**Finding the biaxial strain in its plane that gives PtSe2 (single layer) a chosen film height**

At which biaxial strain in its plane does PtSe2 (single layer) reach a film height of 2.63 Å, within 0.01 Å? We determine this by PBE calculations with GPAW 26.7.0. In this protocol, the allowed settings are fixed to 0, +1.2, +2.4 and +4.8 %. Intermediate settings cannot be run.

We start at +2.4 % and obtain 2.52 Å. This is too low, and one point alone does not tell us which way to move. The second run, at +4.8 %, gives 2.43 Å.

A straight line through the two latest points gives about -0.5 %. We run the nearest available setting, 0 %, and get 2.62 Å. With this, the target of 2.63 Å is met within the tolerance, and the search stops.